Search among 8 crystals with the fcc structure for a product of resistivity and mean free path of 6.31 ×10⁻¹⁶ Ω m², tolerance 0.20 ×10⁻¹⁶ Ω m². Method: LDA in VASP, one candidate per run.

From earlier calculations, the Fermi velocity of every candidate is known. It is listed below.

```
candidate,mean Fermi velocity (×10⁵ m/s)
Ir,8.14
Li,7.74
Au,13.45
Ti,3.79
Cu,11.19
Rh,6.46
Ag,14.37
Ni,2.81
```

In earlier results for crystals with the fcc structure, Fermi velocity and product of resistivity and mean free path mostly rise together. A higher Fermi velocity points to a larger product of resistivity and mean free path. The next candidate is picked on that basis.

Au is calculated first and gives 8.24 ×10⁻¹⁶ Ω m². Above target. Next candidate: Cu, whose Fermi velocity is lower at 11.19 ×10⁵ m/s. Result: 6.38 ×10⁻¹⁶ Ω m². This is the crystal that was looked for. The search ends after two runs.